**Films that contain zinc: selection by ionisation energy**

The search covers 10 films that contain zinc and seeks an ionisation energy of 4.8 eV, within 0.1 eV. Each step is one PBE calculation in CP2K.

Each candidate's band gap, as found in earlier calculations, is given in the table.

| candidate | crystal structure | film | band gap (eV) |
|---|---|---|---|
| Zn2CdO3(010) | Imm2 | 10.2 Å | 0.830 |
| Zn2TeSe(11-20) | P3m1 | 8.4 Å | 1.847 |
| ZnS(11-20) | P6_3mc | 5.8 Å | 2.639 |
| ZnHgSe2(11-20) | R3m | 6.3 Å | 1.155 |
| ZnBi(001) | Pbca | 8.5 Å | 0.207 |
| ZnSnAsP(11-20) | R3m | 8.3 Å | 0.388 |
| Zn5Te2SeS2(010) | Imm2 | 4.1 Å | 1.756 |
| ZnGeN2(100) | Pna2_1 | 13.8 Å | 0.965 |
| MgZn2O3(010) | Imm2 | 14.7 Å | 1.533 |
| ZnHgS2(11-20) | P3m1 | 3.9 Å | 2.293 |

Guide: among films that contain zinc, earlier results link a larger band gap with a higher ionisation energy in most cases.

1. ZnBi(001) is calculated first and gives 4.1 eV.
2. Since the value is too low, the next candidate has a larger band gap: ZnGeN2(100), with 0.965 eV. Result: 5.5 eV.
3. Drawing a straight line through the last two results gives a band gap of about 0.586 eV. The closest remaining crystal is ZnSnAsP(11-20), at 0.388 eV, with 5.0 eV.

All three runs are done, and none gives the wanted crystal. By the search rule and the results, its band gap should be between 0.207 eV and 0.388 eV, but no untried candidate falls there. The closest result was 5.0 eV, for ZnSnAsP(11-20).